The goal is a transverse speed of sound of 2.71 km/s for Ni (fcc), within 0.04 km/s. We vary the share of Ni replaced by Cu and calculate each setting with PET-OMat-S in UPET. We pick the answer from 0, 25, 50, 75 and 100 %, because those are the only settings we can run.

Starting at 0 %, we obtain 3.21 km/s.

We begin at the edge of the range and get a value that is too high. This leaves one direction open, so we continue with 25 % and obtain 2.95 km/s.

Fitting a straight line to the last two runs puts the target near 48 %. We take 50 %, the closest setting, which yields 2.73 km/s.

With this result inside the tolerance, the search is complete.

All runs from this page appear in the following table in the order in which they were made.

```
share replaced (%)  transverse speed of sound (km/s)
0                                               3.21
25                                              2.95
50                                              2.73
```